The target is a product of resistivity and mean free path of 9.667 ×10⁻¹⁶ Ω m² for YS (rock salt), with a tolerance of 0.009 ×10⁻¹⁶ Ω m². The setting to be varied is the strain along [110] under uniaxial stress. All runs use PBEsol in SIESTA. The choice of setting is limited. A run can be made at -1, 0, +1 and +2 % only.

At 0 %, the starting point, the value is 9.694 ×10⁻¹⁶ Ω m².

This is too high. One run does not show which way to go. A second run is therefore made at +2 %. It gives 9.819 ×10⁻¹⁶ Ω m².

The result moved further from the target. The next setting, -1 %, lies on the other side. There the value is 9.651 ×10⁻¹⁶ Ω m².

The target of 9.667 ×10⁻¹⁶ Ω m² falls between the results of -1 % and 0 %, which are adjacent settings. Both miss the tolerance. We therefore report -1 % as the closest, with 9.651 ×10⁻¹⁶ Ω m². A linear estimate gives about -0.6 % for the target.